Target: a mean nearest-neighbour distance of 2.577 Å, within 0.020 Å. The candidates are 11 crystals of space group Cm. We run LDA calculations in CP2K 2026.2, one crystal after another.

For all candidates, the mean atomic mass is known in advance:

| candidate | mean atomic mass (u) |
|---|---|
| ScInTe3 | 109 |
| GaIn4BP6 | 60 |
| Ga4AsN3 | 49 |
| Al3GaSe6 | 62 |
| ZnHgSe2 | 106 |
| Co3SiSn3 | 80 |
| Si3Sn2C3 | 45 |
| GaIn2P3 | 65 |
| Cd4Se3S | 90 |
| GaIn4BSb6 | 106 |
| GaIn4BAs6 | 82 |

In earlier results for crystals of space group Cm, candidates whose mean atomic mass is higher mostly have a mean nearest-neighbour distance that is larger. We rely on this when choosing.

1. The search begins with GaIn4BP6, which gives 2.313 Å.
2. This is too low. So we pick a crystal with a higher mean atomic mass: GaIn4BAs6, at 82 u. It gives 2.408 Å.
3. The result is below the target. The next candidate should have a higher mean atomic mass. We take Cd4Se3S, whose mean atomic mass is 90 u, and get 2.566 Å.

This crystal matches the target within the tolerance. The search is done.